# Finding the biaxial strain in the (110) plane that gives ZnSe (zinc blende) a target phonon-limited electron mobility at 300 K in the strained plane

The phonon-limited electron mobility at 300 K in the strained plane of ZnSe (zinc blende) depends on the biaxial strain in the (110) plane. Which biaxial strain in the (110) plane gives 794 cm²/(V s), within 5 cm²/(V s)? PBEsol calculations in Quantum ESPRESSO are used to find out. The mobility also draws on other calculations: HSE06 bands from VASP, and GGA electron–phonon couplings from Quantum ESPRESSO. Runs are available only at 0, +1, +2 and +3 %.

The first run is at +3 %. It gives 727 cm²/(V s). First run: extreme setting, value too low. Remaining settings lie on one side. Run at +2 % gives 752 cm²/(V s). A linear estimate from the last two runs puts the target at about +0.3 %. The next run is at 0 %, the nearest setting. Result: 803 cm²/(V s). The target lies between the results at 0 % and +2 %. So the next run is at +1 %, between them. It gives 780 cm²/(V s). No available setting hits 794 cm²/(V s). Between 0 % and +1 % the result crosses the target, but both ends fall outside the tolerance. Nearest: 0 %, 803 cm²/(V s). Straight-line estimate: about +0.4 %.